### A search over strain along [010] under uniaxial stress for a target uniaxial stress of InAgBi (Imm2)

The question here is which strain along [010] under uniaxial stress gives InAgBi (Imm2) a uniaxial stress of -0.35 GPa, within 0.04 GPa. We calculate the uniaxial stress with PBEsol, using GPAW 26.7.0. We can only run the calculations at -2, -1, +1 and +2 %.

The first run, at +2 %, gives 0.52 GPa. The current value is too high, and more stretching needs more tensile stress. The next setting is therefore -1 %. It returns -0.28 GPa.

The last step goes in the right direction but not far enough, so we move on to -2 %. This gives -0.37 GPa. Since the value is within the tolerance, the search ends.